Reaching a set mean nearest-neighbour distance in Al2Se3 (R3) by adjusting the biaxial strain in the (0001) plane

This section searches for the biaxial strain in the (0001) plane at which Al2Se3 (R3) has a mean nearest-neighbour distance of 2.358 Å, within 0.001 Å. The runs use PBE+D4 in CP2K. The data set covers 0, +0.75, +1.5 and +2.25 % and no intermediate settings.

The search opens with a run at 0 %, which gives 2.355 Å. The value so far is too low. Since stretching a crystal usually moves its atoms apart, the next run uses +1.5 %, which gives 2.362 Å. Drawing a straight line through the last two results puts the target near +0.64 %. The closest setting on offer, +0.75 %, gives 2.358 Å. Since this lies within the tolerance of the target, no further runs are needed.